Finding the pressure at which BP (wurtzite) reached the lattice parameter c we wanted

We wanted to find the pressure at which BP (wurtzite) had a lattice parameter c of 5.2326 Å, give or take 0.0050 Å. For that we ran PBEsol in GPAW 26.7.0. Only the settings 0, 1.5, 3 and 6 GPa are admissible for the calculations.

We started at 1.5 GPa and got 5.2625 Å. At this point the value was too high. We knew that pressure usually shortens the lattice parameters, so we moved to 3 GPa, which gave 5.2483 Å.

From the last two runs, a linear estimate gave about 4.7 GPa. We could not run exactly there, so we took 6 GPa and got 5.2211 Å. In the end no setting worked. The target of 5.2326 Å lay between the results for 3 GPa and 6 GPa, which were neighbours, but neither result fell within the tolerance. The closer one was 6 GPa, with 5.2211 Å. A straight line between the two results reached the target at about 4.7 GPa.